We want the biaxial strain in the (010) plane that brings the minimum direct gap of H4C9N2O (C2/m) to 2.09 eV, with a tolerance of 0.01 eV. To find it, we run calculations with TASK in VASP 6.6.1 at several settings. Before these calculations, the crystal structures had been relaxed with HSE06+D3. Keep in mind that results can be obtained for -2, -1, 0, +1 and +2 % only, so those are the settings we can check.

Our first try is at 0 %, and it comes out at 2.01 eV.
Too low so far. To see which way the value moves, we make a second run at −1 %, which gives 1.96 eV.
A straight line through the last two runs reaches the target at about +1.6 %. The nearest available setting is +2 %, and it gives 2.09 eV.
That is within the tolerance of the target, so no further runs are needed.

For reference, here are all the runs from this exercise, in the order they were carried out.

\begin{tabular}{lr}
\hline
strain (\%) & minimum direct gap (eV) \\
\hline
0 & 2.01 \\
-1 & 1.96 \\
2 & 2.09 \\
\hline
\end{tabular}